This section follows a search through 12 films that contain tellurium for a density of states near the Fermi level of 0.499 states/eV per atom, with a tolerance of 0.020 states/eV per atom, where each candidate was calculated in turn with LDA in CP2K. For each candidate, the mean nearest-neighbour distance is already known from previous calculations and is shown below.

```
candidate           crystal structure                     film  mean nearest-neighbour distance (Å)
NiTe2(10-10)                CdI2 type                   10.0 Å                                 2.50
NiTe(11-20)                 NiAs type                    7.9 Å                                 2.50
NiTeSe(11-20)                    P3m1                    5.6 Å                                 2.35
Mn3P2Te(100)                        –   8 Å, Te at the surface                                 2.32
Ni4Te3S(10-10)                      –   14 Å, S at the surface                                 2.51
CdSnTe2(11-20)                   R-3m                    6.5 Å                                 2.89
ZrTe(010)                        Pnma                    7.5 Å                                 2.79
GeSb2Te4(10-11)                  R-3m                    3.8 Å                                 2.88
Ni4Te3Se(10-10)                     –  14 Å, Se at the surface                                 2.54
ZnNiAs2Te2(100)                Pmn2_1                    8.7 Å                                 2.42
GeSb2Te2Se2(10-11)               R-3m                    3.5 Å                                 2.74
TlNi2TeS(101)                       –   7 Å, Te at the surface                                 2.35
```

For films that contain tellurium, previous results indicate that the density of states near the Fermi level is mostly lower when the mean nearest-neighbour distance is larger, and the search made use of this. ZrTe(010) is taken first, and its density of states near the Fermi level comes to 0.700 states/eV per atom. Since the result lies above the target, the next candidate has a larger mean nearest-neighbour distance. It is CdSnTe2(11-20), at 2.89 Å, and it gives 0.349 states/eV per atom. From a straight line through the last two results, the target should lie at a mean nearest-neighbour distance of about 2.85 Å. Among the remaining crystals, GeSb2Te4(10-11), at 2.88 Å, is closest and gives 0.491 states/eV per atom. This is the crystal the search was looking for, so no further candidates were examined.